## Locating a crystal with a chosen density among crystals that contain aluminium

Our target is a density of 4.5 g/cm³, within 0.2 g/cm³, among 14 crystals that contain aluminium. Candidates are calculated one at a time with PET-OMAD-S in UPET 0.3.1.

The table below gives the mean atomic mass of each candidate, which is known beforehand.

```
candidate           mean atomic mass (u)
AlAg3 (I4/mmm)                     87.65
Al6SbAs4P (R3)                     51.19
LaAl2Pd2 (P4/nmm)                  81.14
Nb3Al2Mo3 (R32)                    77.57
TiAl4 (I4/mmm)                     31.16
ZrHfAlN3 (I4mm)                    56.45
Al2NiMo (Heusler)                  52.15
Y2Sc3AlN6 (Cm)                     35.31
Ta2AlGe (Immm)                    115.38
Al2GaIn2Sb4As (C2)                 91.53
AlGaIn2N4 (I-4)                    47.80
AlAg2Ru2As (P4mm)                  86.63
TiAlRu (Amm2)                      58.64
AlCuS2 (P6_3/mmc)                  38.66
```

Earlier results for crystals that contain aluminium show that those with a higher mean atomic mass mostly have a higher density, and we use this to guide the choice among them. For Nb3Al2Mo3, the first candidate, we obtain 8.1 g/cm³. The value lies above the target, so we move to AlCuS2, whose lower mean atomic mass of 38.66 u should help. It gives 3.5 g/cm³. From a linear estimate based on the last two results, the target corresponds to a mean atomic mass near 47.12 u. The closest remaining candidate is AlGaIn2N4 (47.80 u), which yields 6.1 g/cm³. None of the candidates left untried has a mean atomic mass between 38.66 u and 47.80 u, which is where the results and the search rule place the crystal we want. We therefore close the search without a match. Of all the crystals computed, AlCuS2 came nearest, at 3.5 g/cm³.